A crystal with a volume per atom of 33.03 Å³, to within 0.70 Å³, is to be found among 10 crystals that contain bromine. Each candidate is calculated in turn with PET-MAD-S 1.6 in UPET 0.3.1. For all candidates, the mean atomic mass is known beforehand. The values are listed below.

```json
[
  {"candidate": "Na4TlBrF4 (R-3m)", "mean atomic mass (u)": 45.22},
  {"candidate": "CsPbIBr2 (Pmmm)", "mean atomic mass (u)": 125.36},
  {"candidate": "CsRbPb2Br6 (P4/mmm)", "mean atomic mass (u)": 111.22},
  {"candidate": "SrHfBr2 (P-3m1)", "mean atomic mass (u)": 106.48},
  {"candidate": "Cs3RbLi2In2Br12 (R3m)", "mean atomic mass (u)": 84.33},
  {"candidate": "SrCdAsBr (Pmm2)", "mean atomic mass (u)": 88.71},
  {"candidate": "Cs2SnPbBrCl5 (I4mm)", "mean atomic mass (u)": 84.89},
  {"candidate": "Cu2IBr (P-4m2)", "mean atomic mass (u)": 83.47},
  {"candidate": "Na4TlBrCl4 (R-3m)", "mean atomic mass (u)": 51.80},
  {"candidate": "Sc2PBrCl2 (P4/mmm)", "mean atomic mass (u)": 45.28}
]
```

Earlier results for crystals that contain bromine show that those with a higher mean atomic mass mostly have a larger volume per atom. This was used to guide the choice of candidates.

For the first candidate, Sc2PBrCl2, a value of 23.96 Å³ is found. With the result too low, Cs3RbLi2In2Br12 is taken next, as its mean atomic mass of 84.33 u is higher. It gives 32.68 Å³. The target 33.03 Å³ is thereby met, so this crystal was taken as the one looked for.